The question is which of 10 sulfur-doped crystals has a substitution energy of 4.74 eV, within 0.10 eV. I calculated the substitution energy for one candidate at a time, with r2SCAN in VASP. Each candidate's change in volume per atom is known from earlier calculations, as follows:

```
candidate      crystal structure                     defect  change in volume (%)
ReB2                    P6_3/mmc  S-doped, cell of 24 atoms                 3.124
Hf3CN2                      P2/m  S-doped, cell of 24 atoms                 3.791
GaB2N3                      Imm2  S-doped, cell of 30 atoms                 5.101
Ba3SrH6Se12N2                P-6  S-doped, cell of 24 atoms                −0.716
GeSn2Te2Se                  P3m1  S-doped, cell of 24 atoms                −1.491
SrBi2O6                    P-31m  S-doped, cell of 27 atoms                 3.235
MgSe                    wurtzite  S-doped, cell of 36 atoms                −0.821
InSb                 zinc blende  S-doped, cell of 32 atoms                −0.592
MgAgSb              half-Heusler  S-doped, cell of 24 atoms                −1.135
PbSe2                     I4/mcm  S-doped, cell of 24 atoms                −0.792
```

I went by a trend seen in earlier results for sulfur-doped crystals. Those with a larger change in volume per atom mostly have a higher substitution energy.

S-doped InSb came first. Its substitution energy is −0.26 eV. The value is too low. Next came S-doped GaB2N3, with a larger change in volume per atom of 5.101 %. That gives 4.75 eV. This is the one. The search among the crystals stops here.